**Picking a crystal by elastic constant C33 among crystals that contain gallium**

Here's a search through 16 crystals that contain gallium for an elastic constant C33 of 35.45 GPa (tolerance 1.00 GPa). Each elastic constant C33 is an rVV10 calculation in the unnamed plane-wave code, done one candidate at a time. These are the formation energy values from earlier calculations, one per candidate:

| candidate | formation energy (eV/atom) |
|---|---|
| Ga4BiSb3 (I4mm) | 0.0326 |
| Ga2CoS4 (P-3m1) | -0.6674 |
| MnGa2S4 (P-3m1) | -0.7393 |
| Ga4TeSe3 (P3m1) | -0.4807 |
| GaBP2 (P-6m2) | 0.4312 |
| GaInSe2 (R3m) | -0.4958 |
| GaTlSeS (P-6m2) | -0.3533 |
| Ga3InS4 (P3m1) | -0.6954 |
| Ga4TeSeS2 (P3m1) | -0.5476 |
| TiGaCl6 (R3) | -1.5297 |
| Ga2Fe2O5 (P-3m1) | -1.4991 |
| Ga3InSe4 (P3m1) | -0.5223 |
| Ga2TeSe (R3m) | -0.4215 |
| Ga3InTe4 (P3m1) | -0.3102 |
| Ga2Te2Se (R-3m) | -0.1997 |
| CrGa2S4 (P-3m1) | -0.7248 |

What helps here is that, in earlier results for crystals that contain gallium, a higher formation energy has mostly come with a lower elastic constant C33. So the formation energy can guide which one to check. The first candidate is Ga3InS4, and its elastic constant C33 comes out at 40.03 GPa. Since the result is above the target, I picked a crystal with a higher formation energy, Ga3InSe4 with -0.5223 eV/atom, and got 37.02 GPa. The linear estimate from the last two results is a formation energy of about -0.4320 eV/atom. Ga2TeSe comes closest among those left, with -0.4215 eV/atom, and gives 36.02 GPa. This crystal fits 35.45 GPa, which means the search is over after three runs.